Search among crystals that contain lithium for a given minimum direct gap

Which of 8 crystals that contain lithium has a minimum direct gap of 5.2 eV, within 0.2 eV? The minimum direct gap is calculated with r2SCAN in Quantum ESPRESSO 7.5, one candidate at a time.

The mean atomic mass of each candidate is already known:

```
candidate,structure,mean atomic mass (u)
Li2IBr,P4/mmm,55.2
CaLiP,P-62m,26.0
LiCl,rock salt,21.2
Li2O,antifluorite,10.0
LiI,rock salt,66.9
LiBr,rock salt,43.4
LiF,rock salt,13.0
LiLaV2O7,I-4m2,32.7
```

The choice is guided by earlier results for crystals that contain lithium: where the mean atomic mass is higher, the minimum direct gap is mostly smaller. For LiF, the first candidate, the result is 10.5 eV. Too high. Next comes LiBr, with a higher mean atomic mass of 43.4 u, giving 5.8 eV. That is too high, so a crystal with a higher mean atomic mass is next: Li2IBr, at 55.2 u. It gives 5.2 eV. The match to 5.2 eV identifies this crystal as the one sought. Three runs were made in all.